At which strain along [100] under uniaxial stress does the band gap of ZnSiN2 (Pna2_1) reach 3.40 eV, within 0.01 eV? Runs with PBEsol in VASP answer this. The available settings are -1.5, -0.75, 0, +0.75 and +1.5 %. No other setting can be run.

First, +1.5 %: the run gives 3.32 eV. Since the first run already used an end setting and fell short, the remaining candidates all lie on one side of it. Of these, +0.75 % was tried next and gave 3.36 eV. The last two runs, joined by a straight line, point to about 0.00 %. At 0 %, the nearest available setting, the result is 3.40 eV. Since the result is within the tolerance, the search ends.